Candidates: 10 crystals that contain tin. Target band gap: 2.882 eV, within 0.100 eV. Method: mBJ in VASP, one candidate at a time. Structure relaxation used a different method: r2SCAN.

Below, each candidate appears with its known mean atomic mass.

```
candidate	structure	mean atomic mass (u)
CaSn2PbO6	Fm-3m	58.1
Si2Ge9Sn	Cm	69.0
WSnO5	Cm	54.6
Si2Ge3SnN8	Pm	36.1
Si6GeSnO16	C2/m	25.7
ZnSnP2	I-42d	61.5
SnO2	rutile	50.2
Si2SnO6	C222	30.1
Ba3Sn2O7	I4/mmm	63.5
Ba3Ti2SnO9	Cmmm	51.4
```

Among crystals that contain tin, a higher mean atomic mass mostly goes with a smaller band gap. Earlier results show this. The choice of candidate follows it.

The search starts with Si2Ge3SnN8. The result is 3.547 eV.

The result is too high. Next is SnO2, with a higher mean atomic mass (50.2 u). It gives 2.909 eV.

The result matches 2.882 eV. This crystal is the answer.